Finding the biaxial strain in the (001) plane at which Cu2ZnSnS4 (I-4) attains a chosen density

This section concerns the biaxial strain in the (001) plane needed for the density of Cu2ZnSnS4 (I-4) to reach 4.542 g/cm³, within a tolerance of 0.004 g/cm³. I ran PET-OMat-S calculations in UPET 0.3.1 at successive settings. Calculations can be carried out only at the following settings: -2.4, -1.6, -0.8 and 0 %.

The first run, at −0.8 %, gave 4.512 g/cm³. The value obtained so far was too low. Since stretching a crystal usually lowers its density, I chose −2.4 % as the next setting, which gave 4.572 g/cm³. The last two runs, joined by a straight line, point to about −1.60 %. At −1.6 %, the closest available setting, I obtained 4.541 g/cm³. With this value inside the tolerance, I stopped the search after three runs in total.